### Selecting from crystals of two elements by Young's modulus

The aim is to find which of 11 crystals of two elements has a Young's modulus of 81 GPa, to within 5 GPa. The Young's modulus is calculated for one candidate at a time with CHGNet 0.3.0 in the chgnet package.

The volume per atom of each candidate, known from earlier calculations, is listed below.

| candidate | volume per atom (Å³) |
|---|---|
| LaP (rock salt) | 27.15 |
| ZnO (rock salt) | 10.15 |
| CaZn5 (P6/mmm) | 17.88 |
| LaS (rock salt) | 25.37 |
| AlPt3 (Cu3Au type) | 15.12 |
| SiO2 (P3_221) | 13.82 |
| Mg2Ge (antifluorite) | 22.09 |
| Si3N4 (Fd-3m) | 8.42 |
| YBi (rock salt) | 31.98 |
| Ta3Mo (P4/mmm) | 17.62 |
| TaC (rock salt) | 11.27 |

In earlier results for crystals of two elements, those with a larger volume per atom have mostly had a lower Young's modulus. This trend, which holds for crystals of two elements, is used to guide the choice.

Starting with ZnO, the result is 114 GPa.

As the result is too high, the search moves to a larger volume per atom, choosing SiO2 (13.82 Å³). This gives 89 GPa.

On a linear estimate, the target corresponds to a volume per atom near 14.99 Å³. Among the remaining crystals AlPt3 is closest, at 15.12 Å³, and its result is 83 GPa.

That matches the target of 81 GPa, and the search stops after three runs.